From a set of 13 crystals that contain oxygen, a crystal with a band gap of 1.29 eV, within 0.20 eV, is to be found by successive PBE+D3(BJ) calculations with Quantum ESPRESSO. Prior to these calculations, all structures were relaxed with PBE. Known values of the mean atomic mass are given for all candidates in the following table.

| candidate | structure | mean atomic mass (u) |
|---|---|---|
| CsAgH4SO5 | Cm | 30 |
| SiPbO3 | cubic perovskite | 57 |
| Mg2SnO4 | Imma | 33 |
| AgBO2 | I-42d | 38 |
| BaZnO2 | P3_121 | 59 |
| MgZnO2 | P3m1 | 30 |
| MgBeO2 | Cm | 16 |
| SnSiO4 | Cc | 35 |
| MgZn4CuO6 | P3m1 | 37 |
| Al2O3 | R-3c | 20 |
| Sr2CuO3 | Immm | 48 |
| Na2Li2B2O5 | P1 | 15 |
| SiGeO4 | C222_1 | 27 |

Candidates are selected on the basis that, for crystals that contain oxygen, earlier results mostly link a higher mean atomic mass with a smaller band gap.

SnSiO4 is calculated first and gives 2.84 eV. A higher mean atomic mass is sought next because the value is too high, and Sr2CuO3, with a mean atomic mass of 48 u, gives 0.00 eV. A straight line through the last two results places the target at a mean atomic mass of about 42 u. Of the remaining candidates, AgBO2 (38 u) lies closest and gives 1.25 eV. With this value, the target of 1.29 eV is reached, and this crystal was taken as the answer after three runs.